The change in volume per atom of BaTi2PbO6 (Fm-3m) is to be brought to -7.260 %, within 0.300 %, by adjusting the pressure. Each setting is calculated with PBEsol using VASP. Calculations are available only at the following settings: 4, 8, 12 and 16 GPa.

Starting at 4 GPa, the result is -2.052 %. With the first value too high at an end of the available range, all remaining settings lie on one side of it. Next comes 8 GPa, at which the result is -3.896 %. A straight line through the last two runs reaches the target at about 15.3 GPa. The nearest available setting is 16 GPa, which gives -7.100 %. This is within the tolerance, and the search ends after three runs.